Control of minimum direct gap in AlBN2 (P3m1) by thickness of a film with (11-20) faces

The aim is to find the thickness of a film with (11-20) faces that brings the minimum direct gap of AlBN2 (P3m1) to 2.299 eV with a tolerance of 0.040 eV. Calculations are carried out at the PBEsol level in GPAW. No settings other than 4.3, 5.7, 7.1 and 8.6 Å were included in the calculations.

Starting at 8.6 Å, we obtain 2.700 eV.

The starting setting lay at the end of the available range and produced a value that was too high. Only settings on one side are thus admissible, and 5.7 Å, tested next, gives 2.303 eV. This value meets the target within the tolerance, and no further calculations are required.